The task is to find the biaxial strain in its plane that brings the film height of MgCdH4O4 (single layer) to 4.070 Å, within 0.006 Å, with PET-OMat-S calculations in UPET. Calculations are available only at 0, +1, +2 and +4 %.

The first run, at 0 %, gives 4.119 Å. The first run, at the extreme end of the available settings, gives a value above the target, so only the settings on one side remain. The next is +2 %, which gives 4.057 Å. The results at 0 % and +2 % bracket the target. A run at +1 %, between the two, gives 4.088 Å. The search ends without a match. The settings +1 % and +2 % are neighbours whose results bracket the target of 4.070 Å, though both miss the tolerance. The closest result is that of +2 %, at 4.057 Å, and a linear estimate puts the target at about +1.6 %.

All runs are collected in the table below, in chronological order.

| strain (%) | height (Å) |
|---|---|
| 0 | 4.119 |
| 2 | 4.057 |
| 1 | 4.088 |